Target lattice parameter a for Ta2NbAsO10 (Pm): search over pressure

Task: find the pressure at which the lattice parameter a of Ta2NbAsO10 (Pm) reaches 3.878 Å, within 0.007 Å. Each run calculates the lattice parameter a with PBE in the unnamed code. Each run must use one of the following settings: 0, 5, 10, 15 and 20 GPa.

The search starts at 0 GPa with a result of 3.931 Å. With the value too high, the search moves toward 10 GPa because pressure usually shortens the lattice parameters. That run gives 3.835 Å. From a straight line through the last two results, the target lies near 5.5 GPa. At 5 GPa, the closest available setting, the result is 3.873 Å. That is close enough to 3.878 Å, and no further runs are made.